## Search over biaxial strain in the (010) plane for a target band gap of WSnO5 (Pmn2_1)

The target is a band gap of 3.336 eV for WSnO5 (Pmn2_1), with a tolerance of 0.020 eV. The setting varied is biaxial strain in the (010) plane, and each point is calculated with PBE0@PBE in GPAW. Structure relaxation had been done beforehand with r2SCAN. Runs are restricted to -4.5, -3, -1.5 and 0 %, with no intermediate settings possible.

At 0 %, the first calculation yields 3.288 eV. Since the first run, at the extreme setting, came out too low, the search can only move in one direction. -3 % comes next and gives 3.482 eV. The target lies between the results at -3 % and 0 %, so the next run is at -1.5 %, between them. It gives 3.403 eV. The search ends without a match. The results at -1.5 % and 0 %, which are neighbours among the available settings, bracket 3.336 eV, yet both fall outside the tolerance. 0 % comes closest, at 3.288 eV. Linear interpolation puts the target near -0.6 %.